Search of crystals of three elements for a wanted effective electron mass

Among 11 crystals of three elements, which one reaches an effective electron mass of 0.162 mₑ, within 0.020 mₑ? Candidates are calculated one by one with LDA in GPAW.

Earlier calculations give the band gap of every candidate, listed below.

| candidate | structure | band gap (eV) |
|---|---|---|
| MgHfO3 | P4mm | 1.986 |
| LiGaBr4 | Cmmm | 1.010 |
| Li2PdH4 | I4/mmm | 0.984 |
| Ge2SnO6 | C222 | 2.619 |
| BaSnS2 | P2_1/c | 1.604 |
| MgZn2Te3 | P3m1 | 1.366 |
| TiZnN2 | P3m1 | 0.993 |
| CdCO3 | R-3c | 2.993 |
| Ga2HgSe4 | I-4 | 0.903 |
| MgZn2Te3 | Imm2 | 1.581 |
| GeSn2N4 | P2_1/m | 0.767 |

For crystals of three elements, earlier results suggest that a larger band gap usually comes with a larger effective electron mass, so the choice follows that trend.

Starting with TiZnN2, the result is 1.365 mₑ. To bring the value down, GeSn2N4 is next, as its band gap is smaller (0.767 eV). The result is 0.151 mₑ. With that, the search is over, since this crystal meets the target within tolerance.